The target is a formation energy of -1.0889 eV/atom for HfSi2Ge3N8 (Pm), with a tolerance of 0.0300 eV/atom. The share of Ge replaced by Zr is varied, and each setting is calculated with PET-OMat-S+D3(BJ) in UPET 0.3.1. Only the values 0, 33.3, 66.7 and 100 % can be sampled in the calculations.

At 0 %, the first run gives -0.6964 eV/atom.
Run one used the outermost setting, and the value came out too high. The remaining settings are all on one side. The search moved to 66.7 %. This run gave -1.0919 eV/atom.
The result is within the tolerance, so the search stops. In total we made two runs.
By interpolation, the value would be exactly -1.0889 eV/atom at about 66.2 %.